## Search for a target shear modulus among crystals of space group Cmc2_1

I was looking for one among 16 crystals of space group Cmc2_1 with a shear modulus of 48.0 GPa, to within 3.0 GPa. Each candidate was calculated in turn in SevenNet 0.13.0 using SevenNet-l3i5. Values of mean nearest-neighbour distance for all candidates were available from earlier calculations, as follows:

```
candidate  mean nearest-neighbour distance (Å)
Si5Sn                                     2.40
LaTaN2F2                                  2.10
BaSrCuP2                                  2.65
BaSrHgP2                                  2.83
LaSbO4                                    2.06
BaSrZnP2                                  2.75
Li4ZrS3O                                  2.18
Na2SiO3                                   1.86
Zn3Te2Se                                  2.59
B3AsP2                                    1.98
Al3As2P                                   2.41
Ca2Nb2O7                                  2.01
MgZnCdS3                                  2.43
Si2SnC3                                   1.95
Li2SiO3                                   1.74
BaSrCdP2                                  2.87
```

Earlier results for crystals of space group Cmc2_1 showed that those with a larger mean nearest-neighbour distance mostly had a lower shear modulus, so I used that to guide the choice.

1. The first candidate was BaSrZnP2, and its shear modulus came out as 19.4 GPa.
2. That was too low, so I took a crystal with a smaller mean nearest-neighbour distance next: Si5Sn, with a mean nearest-neighbour distance of 2.40 Å. It gave 26.9 GPa.
3. Too low, so I moved to a smaller mean nearest-neighbour distance and tried LaTaN2F2, whose mean nearest-neighbour distance is 2.10 Å. The result was 32.5 GPa.
4. The result fell short, so the next pick was Na2SiO3, which has a smaller mean nearest-neighbour distance (1.86 Å). That gave 33.9 GPa.
5. The result was below the target, so the next candidate needed a smaller mean nearest-neighbour distance. I chose Li2SiO3 (1.74 Å), which gave 47.6 GPa.

With this crystal inside the tolerance, the search was complete after five runs.